Using CP2K with PBE, we vary the strain along [001] under uniaxial stress for WSi2 (I4/mmm) until its maximum zone-centre phonon frequency without LO shift comes to 469.52 cm⁻¹, within 4.00 cm⁻¹. We can run the calculation at -3.6, -2.4, -1.2 and 0 %, but not at any other setting.

We start at 0 % and obtain 439.89 cm⁻¹. Run one was made at the edge of the available settings. Its value was too low, which leaves settings on one side only. Setting -2.4 % comes next and gives 476.72 cm⁻¹. The target sits between the runs at -2.4 % and 0 %. At -1.2 %, between them, the value is 457.66 cm⁻¹. Between the neighbouring settings -2.4 % and -1.2 %, the result passes 469.52 cm⁻¹, but neither setting lands within the tolerance. The best available is -2.4 %, which gives 476.72 cm⁻¹. Interpolating linearly between the two results gives an estimate of about -1.9 %.